I want to know at which strain along [010] under uniaxial stress the minimum direct gap of Bi4BrNO4 (C2/m) comes to 0.686 eV, within 0.010 eV. To find out, I run PBEsol calculations in Quantum ESPRESSO 7.5. For this question, I am limited to -4.5, -3, -1.5 and 0 %.

The first run, at 0 %, gives 0.482 eV. The first run sat at one end of the available settings and fell short. That leaves me settings on one side only. The next is -3 %, and it gives 0.614 eV. A linear estimate based on the last two runs gives about -4.6 %. Since -4.5 % is the nearest setting available, I run it and find 0.680 eV. That is close enough to the target of 0.686 eV, and I stop after three runs.